Which of 11 crystals that contain lanthanum has a formation energy of -2.0694 eV/atom, within 0.0600 eV/atom? To answer this, we calculate the formation energy with HSE06 in VASP 6.6.1, one candidate at a time. Each candidate's mean atomic mass is known in advance. The values are as follows.

```
candidate  structure  mean atomic mass (u)
LaLuS3          Pnma                    82
Li2LaAlO4       C2/m                    30
LaBiTeO2        I4mm                   101
La2MgHfO6        R-3                    58
LaYAl2O6       P-3m1                    38
La2ScAlO6        R-3                    45
LiLaO2      P6_3/mmc                    44
LaLuSe3         Pnma                   110
LaAuTe2         Pnnm                   148
LaLuO3          Pnma                    72
LaLuAl2O6     P4/mmm                    46
```

Among crystals that contain lanthanum, earlier results show a general pattern: where the mean atomic mass is higher, the formation energy is mostly higher as well. This helps guide the search.

We begin with LaYAl2O6. Its formation energy comes out as -3.3138 eV/atom. As the value falls short of the target, a crystal with a higher mean atomic mass is chosen next. This is LaLuS3, at 82 u, and the result is -2.3482 eV/atom. A straight line through the last two results puts the target at a mean atomic mass of about 95 u. Of the remaining candidates, LaBiTeO2 comes nearest, with 101 u, and gives -2.0336 eV/atom. Since the result lies within the tolerance of the target, this is the crystal we were searching for.